A screen of crystals that contain sulfur for a given maximum zone-centre phonon frequency without LO shift

Which of 10 crystals that contain sulfur has a maximum zone-centre phonon frequency without LO shift of 317.95 cm⁻¹, within 10.00 cm⁻¹? We calculate the maximum zone-centre phonon frequency without LO shift for one candidate at a time, with r2SCAN in the unnamed plane-wave code.

For each candidate, earlier calculations provide the volume per atom. The following table collects them.

| candidate | volume per atom (Å³) |
|---|---|
| LiCSN (R3m) | 20.42 |
| Ga4SeS3 (Pm) | 23.71 |
| Cd2SnS3 (P-3m1) | 21.68 |
| Na2Al2SeS3 (C2) | 23.37 |
| CdZnS2 (Pmn2_1) | 22.29 |
| AlAg2BS4 (I-4) | 18.64 |
| TiZnCuAgS4 (I-4) | 20.22 |
| HfTiSi2S8 (I-4m2) | 20.14 |
| ThGeS (I4/mmm) | 22.51 |
| Zn2Sn3S5 (I4/mmm) | 22.29 |

We choose the next candidate with a rule from earlier results. For crystals that contain sulfur, the maximum zone-centre phonon frequency without LO shift is mostly lower when the volume per atom is larger.

We start with ThGeS. The result is 260.41 cm⁻¹. This is too low. So we pick a crystal with a smaller volume per atom: CdZnS2, with 22.29 Å³. It gives 322.36 cm⁻¹. This crystal meets the target of 317.95 cm⁻¹. The search ends after two runs.